This search goes through 14 crystals that contain phosphorus one at a time, calculating the band gap with HSE06 in VASP, until one reaches 1.648 eV within 0.200 eV. All structures were relaxed with PBEsol before these calculations.

The table lists the known mean atomic mass of every candidate.

| candidate | structure | mean atomic mass (u) |
|---|---|---|
| ZnGeAsP | I2_12_12_1 | 61 |
| Si2As3PO14 | P1 | 27 |
| In6Sb4AsP | P3m1 | 107 |
| Al4P3N | P-43m | 27 |
| Ca4P2O | I4/mmm | 34 |
| InBSbP | Pmm2 | 70 |
| Mg3P2 | Pn-3m | 27 |
| Al5InAs3P3 | P1 | 47 |
| Mg3AsP | Cmme | 36 |
| Na6Mn2AsPC2O14 | Pm | 23 |
| GaTlAsP | R3m | 95 |
| Ca3AsP | Pmm2 | 45 |
| SiAsPO7 | P2_1 | 25 |
| In7As6P | R3 | 92 |

Going by earlier results for crystals that contain phosphorus, candidates with a higher mean atomic mass should mostly have a smaller band gap, so the choice is made on that basis.

The search starts with InBSbP, giving 0.000 eV.

The result is below the target, so we moved to Ca3AsP, whose mean atomic mass is lower at 45 u. It gives 1.860 eV.

A linear estimate from the last two points suggests a mean atomic mass near 48 u. The closest remaining candidate is Al5InAs3P3, at 47 u, giving 2.159 eV.

The result for Al5InAs3P3 moved away from the target, against the rule of thumb, so the mean atomic mass is not all that counts. The search continues. Since the result was above the target, I moved to ZnGeAsP, with a higher mean atomic mass of 61 u, and got 1.644 eV.

This meets the target of 1.648 eV, so it is the crystal in question.